For CsRbSiI5Br (Imm2), the biaxial strain in the (001) plane is to be found at which the volume per atom equals 41.16 Å³ to within 0.06 Å³. The question is answered by calculations with r2SCAN, using VASP. No settings other than 0, +0.8, +1.6 and +2.4 % were considered in the calculations.

At 0 %, the first run yields 41.04 Å³.

The next run used +0.8 %, which gave 41.36 Å³. This setting was chosen on the side indicated by physics, since stretching a crystal usually gives it more volume and the preceding value was too low. The closest result, 41.04 Å³, was obtained with 0 %, but it lies outside the tolerance, as does the result for the other neighbouring setting. Of the two settings, 0 % and +0.8 %, neither reaches 41.16 Å³, which lies between their results. Linear interpolation gives about +0.30 %.